The task is to find the pressure at which Cd5TeSeS3 (Imm2) has a lattice parameter a of 4.2557 Å, allowing a deviation of 0.0070 Å. To do so, we perform calculations with vdW-DF in SIESTA 5.4.2. It should be kept in mind that runs are possible at 0, 2, 4, 6 and 8 GPa and at no other settings.

We begin at 0 GPa and obtain 4.3959 Å. Our result is too high, and we use what is known to decide the next step. As pressure usually shortens the lattice parameters, the appropriate setting is 2 GPa. With it we obtain 4.3437 Å. The last two runs define a straight line, which crosses the target at approximately 5.4 GPa. At the nearest available setting, 6 GPa, we obtain 4.2713 Å. We are still short of the target, although the direction is right. We therefore proceed to 8 GPa and find 4.2550 Å. This lies within the tolerance, and we stop the search at this point.